Control of the density of AlRu (CsCl type) by the strain along [111] under uniaxial stress

For AlRu (CsCl type), we search for the strain along [111] under uniaxial stress that gives a density of 8.042 g/cm³, within 0.006 g/cm³, using PET-OMAD-S as implemented in UPET. We compute this quantity only at -1, 0, +1 and +2 %.

The search begins at 0 %, which yields 8.083 g/cm³. With the current value too high, we turn to +2 %, because stretching a crystal usually lowers its density. This run yields 8.003 g/cm³. Drawing a straight line through the two latest results places the target at about +1.0 %. At the nearest setting, +1 %, we find 8.042 g/cm³. This run satisfies the tolerance and completes the search.